**Finding the biaxial strain in the (0001) plane that gives GaBS2 (P-6m2) a desired strain normal to the plane**

To find out which biaxial strain in the (0001) plane gives GaBS2 (P-6m2) a strain normal to the plane of 0.806 %, within 0.080 %, we carry out a series of rev-vdW-DF2 calculations in VASP. Calculations are available only at the following settings: -2.4, -1.2, +1.2 and +2.4 %.

The first run, at -1.2 %, gives 0.403 %. The value so far is too low. Since a crystal that is stretched in a plane usually gets thinner across it, the next setting to try is -2.4 %, which gives 0.773 %. With that, the target is met within the tolerance, and the search ends.